We look for the pressure at which the density of NaLiSO (P3m1) equals 2.20 g/cm³, allowing a tolerance of 0.04 g/cm³. The answer comes from calculations with PBE in VASP 6.6.1. For this question, results exist at 0, 5, 10 and 20 GPa only.

The first run, at 20 GPa, gives 2.67 g/cm³. The value so far is too high. Since pressure raises the density, the next setting to try is 10 GPa, which gives 2.37 g/cm³. From the last two runs, a linear estimate places the target at roughly 4.3 GPa. The next run is at 5 GPa, the closest available setting, and yields 2.18 g/cm³. This is within the tolerance, so the search ends here.

For reference, the runs described in this section are listed below in the order they were performed.

```
pressure (GPa)	density (g/cm³)
20	2.67
10	2.37
5	2.18
```